The aim is the biaxial strain in the (0001) plane at which the volume per atom of Ti8C5 (R-3m) comes to 12.148 Å³, within 0.020 Å³. The runs use PBE in VASP 6.6.1. Calculations are available only at -2.25, -1.5, -0.75 and 0 %.

At -2.25 %, the first run yields 12.020 Å³. The current value is too low, and stretching a crystal usually gives it more volume. This points to -0.75 % as the next setting. It gives 12.292 Å³.

A straight line through the two latest results meets the target near -1.54 %, so the next run uses -1.5 % and gives 12.156 Å³. The result lies close enough to 12.148 Å³, within the tolerance, and the search is complete.